### Searching among films that contain phosphorus for a crystal with a chosen surface energy

Calculations at the r2SCAN+D3(BJ)-ATM level in the unnamed code are used here to find, one by one, which of 12 films that contain phosphorus has a surface energy of 0.84 J/m², within 0.07 J/m². Earlier calculations already provide mean nearest-neighbour distance for all candidates, summarised in this table.

```
candidate        crystal structure    film  mean nearest-neighbour distance (Å)
AlGaInP3(11-20)               P3m1   7.9 Å                                2.360
GaIn4P5(11-20)                 R3m   4.1 Å                                2.427
Ga2SbP(11-20)                  R3m   6.2 Å                                2.415
CsCd4P3(11-20)                R-3m   4.3 Å                                2.638
SrCaZn4P4(010)                C2/m   4.0 Å                                2.451
Nb2AsP(010)                   Imm2   5.1 Å                                2.509
La5As4P(010)                  Immm  12.2 Å                                3.016
BaNaP(10-10)                 P-62m   6.8 Å                                2.991
RuPSe(010)                  P2_1/c  11.8 Å                                2.335
BP(11-20)                     R-3m   4.8 Å                                1.792
AlGa3As2P2(010)                 Cm   5.9 Å                                2.362
In4AsP3(11-20)                P3m1   8.4 Å                                2.529
```

For films that contain phosphorus, earlier results indicate that surface energy mostly falls where mean nearest-neighbour distance is larger. The search uses this to pick candidates.

1. Starting with In4AsP3(11-20), the calculation gives 0.70 J/m².
2. Too low. Next is SrCaZn4P4(010), whose mean nearest-neighbour distance of 2.451 Å is smaller, with a result of 0.88 J/m².

This crystal is the one that was looked for, and the search ends here.